Identifying a crystal with a given formation energy among crystals that contain aluminium

Among 15 crystals that contain aluminium, the crystal with a formation energy of -0.8880 eV/atom, within 0.0800 eV/atom, was searched for by calculating candidates individually with r2SCAN in VASP.

Prior calculations have established the mean nearest-neighbour distance of all the candidates, and we summarise them as follows.

```
candidate	structure	mean nearest-neighbour distance (Å)
Al2Ir	I4/mmm	2.622
LaTa2AlO8	Cm	1.917
Al6CuPt	P4/mmm	2.671
AlAs	P4_2/mnm	2.440
Al3Ni2	R-3m	2.475
ScAl2GaSb4	P4/mmm	2.870
Al2InBN4	Cm	1.766
Mg2AlAgS4	Aem2	2.330
AlW	Cmme	2.673
LaAl2	cubic Laves	3.038
Lu5YAl2N2	I4/mmm	2.508
InAlN2	R-3m	2.141
AlIn3O6	Cm	1.993
AlAgSeS	I2_12_12_1	2.370
Al3InSe4	Pm-3m	2.784
```

For crystals that contain aluminium, previous calculations indicate that those with a larger mean nearest-neighbour distance mostly also have a higher formation energy, and the next candidate was chosen on this basis.

We began with AlAs, for which the formation energy was calculated to be -0.5598 eV/atom.

To lower the value, a candidate with a smaller mean nearest-neighbour distance was selected. Mg2AlAgS4, with 2.330 Å, gave -1.2664 eV/atom.

Fitting a straight line to the last two results suggests a mean nearest-neighbour distance of roughly 2.389 Å. AlAgSeS, at 2.370 Å, is the closest of the candidates left and gave -0.8283 eV/atom.

This crystal thus satisfies the target of -0.8880 eV/atom and concludes the search.